Question: which of 12 crystals that contain silicon has an effective electron mass of 0.315 mₑ, within 0.020 mₑ? We calculate the effective electron mass with LDA in SIESTA 5.4.2, one candidate at a time. Structure relaxation was done separately, with PBEsol.

From earlier calculations, the band gap of each candidate is already known:

| candidate | structure | band gap (eV) |
|---|---|---|
| SiGe3N4O2 | P1 | 3.3 |
| SiGeSn2O8 | Cmmm | 1.2 |
| Zn2SiO4 | I-42d | 2.9 |
| ZrHfSiO6 | P2 | 4.6 |
| HfSiSn2O8 | Cmm2 | 1.8 |
| Si2GeSnO8 | P2/m | 2.2 |
| Hf2Si3GeN8 | Cm | 1.8 |
| Zn2SiGeN4 | Pc | 2.9 |
| SiP2O7 | P6_3/m | 6.0 |
| Zr2TiSiO8 | I-4 | 3.1 |
| Si4GeSn | C222_1 | 0.4 |
| ZrSi2Ge3N8 | Pm | 2.2 |

Among crystals that contain silicon, a larger band gap has mostly gone with a larger effective electron mass in earlier results, so the search uses that. We start with ZrSi2Ge3N8, which gives 0.400 mₑ. Too high, so we go to a smaller band gap: HfSiSn2O8 (1.8 eV), which gives 0.311 mₑ. That settles it. This crystal is the one looked for.